**Finding the biaxial strain in the (0001) plane that gives MoS2 (P6_3/mmc) the wanted minimum direct gap**

The target is a minimum direct gap of 1.532 eV for MoS2 (P6_3/mmc), within 0.020 eV, and the setting to be found is the biaxial strain in the (0001) plane. All runs use TPSS in Quantum ESPRESSO 7.5. The crystal structures had been relaxed with PBE+D3(BJ) before these calculations were run. The available settings are limited to 0, +1.2, +2.4 and +3.6 %, and no runs are possible between or beyond them.

Starting at +3.6 %, the calculation gives 1.347 eV. The starting setting sat at the edge of what is available, and the value it produced is too low. That leaves only settings on one side. Running +2.4 % next gives 1.456 eV. From the last two runs, a linear estimate places the target near +1.6 %. The run at +1.2 %, the nearest available setting, gives 1.577 eV. The target of 1.532 eV falls between the results of neighbouring settings +1.2 % and +2.4 %. Neither of these is within the tolerance, and there is no setting in between, so the search stops here. The closer of the two is +1.2 %, with 1.577 eV. On a straight line between the two results, 1.532 eV would be reached at about +1.6 %.